We search for the pressure that brings the volume per atom of SiO2 (Ima2) to 16.104 Å³, with a tolerance of 0.400 Å³. Each run uses PBEsol in VASP 6.6.1. The choice of settings is limited to 0, 4, 8 and 16 GPa.

Starting at 0 GPa gives 18.209 Å³.

The value so far is too high. Since pressure lowers the volume per atom, the next run uses 4 GPa. It gives 15.979 Å³.

This falls within the tolerance. The search is complete after two runs.